### Tuning the lattice parameter a of CdF2 (fluorite) by share of Cd replaced by Ba

Question: at which share of Cd replaced by Ba does the lattice parameter a of CdF2 (fluorite) come to 6.13 Å, within 0.04 Å? I answer it with PBEsol calculations in VASP. I can only run the calculation at 0, 25, 75 and 100 %.

The first run, at 25 %, gives 5.58 Å. The result is too low. With only one point I do not know which way to move, so I run 100 %: 6.13 Å. This result is within the tolerance, so no further runs are needed.